We want to find the share of Sn replaced by Bi at which NaSn3 (Cu3Au type) has a mean nearest-neighbour distance of 3.49 Å, within 0.01 Å. To find it, we use calculations with WC, carried out in SIESTA. Calculations are available only at the following settings: 0, 16.7, 66.7, 83.3 and 100 %.

We start at 0 % and obtain 3.33 Å.
Since the first run already sat at one end of the range of settings and its value was too low, the remaining candidates all lie on one side of it. Of these, 16.7 % comes next, and it gives 3.35 Å.
The direction was right, but the step was too small. A run further on, at 66.7 %, gives 3.42 Å.
Since the last step helped but did not go far enough, the next run is at 83.3 %. It gives 3.45 Å.
We are closer now, though not yet there, so we go on in the same direction to 100 %. This gives 3.49 Å.
The search therefore ends after five runs, since the result is within the tolerance.